Which of the films with (100) faces reaches the wanted band gap

The search covers 8 films with (100) faces and looks for a band gap of 3.180 eV, allowing 0.100 eV. Candidates are calculated singly with LDA, using CP2K.

Each candidate's mean nearest-neighbour distance has been calculated before, and the table below summarizes these results.

```
candidate       crystal structure                     film  mean nearest-neighbour distance (Å)
Ni2B(100)                  I4/mcm                    9.8 Å                               2.0079
NiSn(100)                    Pnma                    8.8 Å                               2.4646
InSb(100)                       –  12 Å, Sb at the surface                               3.0023
TiO2(100)                       –   14 Å, O at the surface                               1.8547
AlGaInN3(100)                P2_1                    9.8 Å                               1.8919
SiGeO4(100)               P-42_1m                    6.5 Å                               1.7485
MgZnGe3O8(100)                  –  10 Å, Zn at the surface                               1.8742
ZrTiSi2(100)               Pmn2_1                    5.6 Å                               2.4644
```

The choice is guided by earlier results for films with (100) faces, where the band gap is mostly smaller when the mean nearest-neighbour distance is larger.

Starting the search, ZrTiSi2(100) is calculated first and gives 0.000 eV.

The result falls short of the target, so the search moves to SiGeO4(100), whose mean nearest-neighbour distance of 1.7485 Å is smaller. It gives 3.235 eV.

The calculation for SiGeO4(100) gives 3.235 eV, which meets the target. In total, two runs were needed.